Which of these 12 crystals that contain tin has a Fermi velocity of 6.52 ×10⁵ m/s, within 0.40 ×10⁵ m/s? The Fermi velocity is calculated with vdW-DF-cx in VASP 6.6.1, one candidate at a time. Earlier calculations give the mean nearest-neighbour distance of each candidate, listed below.

```
candidate          mean nearest-neighbour distance (Å)
SnSb (P6/mmm)                                     3.07
AgAu2Sn (P-6m2)                                   2.78
CuSn (R-3m)                                       2.74
SiSn (R-3m)                                       2.55
InNi2Sn (Heusler)                                 2.71
SiSn (CsCl type)                                  3.00
Pd2SnBi (P-6m2)                                   2.76
AgPd2Sn (P-6m2)                                   2.69
ZnSnN2 (P-6m2)                                    1.99
Cu3Sn (I4/mmm)                                    2.70
Ag2AuSn (P-6m2)                                   2.89
CdSnS2 (P4/mmm)                                   2.79
```

In earlier results for crystals that contain tin, the ones with a larger mean nearest-neighbour distance have mostly had a higher Fermi velocity too. We use this to pick the next candidate.

The first candidate is Pd2SnBi, with a Fermi velocity of 7.75 ×10⁵ m/s. The result is above the target, so the next candidate should have a smaller mean nearest-neighbour distance. AgPd2Sn, with 2.69 Å, comes out at 6.65 ×10⁵ m/s. That matches the target of 6.52 ×10⁵ m/s, so the search ends here.